The aim is to find, by calculation with PBEsol in Quantum ESPRESSO, the biaxial strain in the (001) plane for which the Fermi velocity of LaMnAu2 (P4/mmm) equals 4.257 ×10⁵ m/s within 0.020 ×10⁵ m/s. Calculations are available at -1, 0, +1 and +2 % and at no other settings.

A first calculation is made at 0 % and returns 4.425 ×10⁵ m/s.

Too high as it stands, the result leaves open which direction to take, so a second calculation follows at +2 %. It yields 4.109 ×10⁵ m/s.

A linear estimate from the last two results puts the target near +1.1 %. The closest setting that can be used is +1 %, where the result is 4.270 ×10⁵ m/s.

Since this falls within the tolerance, the search is complete.